Which of 10 crystals that contain sulfur has a density of 5.9 g/cm³, within 0.2 g/cm³? The density is calculated for one candidate at a time with PBE in the unnamed plane-wave code.

The table lists the known mean atomic mass of every candidate.

| candidate | structure | mean atomic mass (u) |
|---|---|---|
| BiS3 | P6_3/mmc | 76 |
| SnPb5S6 | P4/mmm | 112 |
| Cd2HgS3 | C2 | 87 |
| GaS3 | P6_3/mmc | 41 |
| Sn5P2S2 | P6/mmm | 80 |
| BeSn2S3 | Pm | 57 |
| BiS4 | P4/mmm | 67 |
| SbS5 | F-43m | 47 |
| LiBeS3 | P4mm | 22 |
| Zn3S5 | P3m1 | 45 |

The choice is guided by earlier results for crystals that contain sulfur, in which the density is mostly higher where the mean atomic mass is higher. The first candidate, LiBeS3, gives a density of 2.1 g/cm³. Since the value is too low, BiS3 follows, with its higher mean atomic mass of 76 u. The result is 6.1 g/cm³. This meets the target of 5.9 g/cm³ within the tolerance, so the crystal is the one looked for.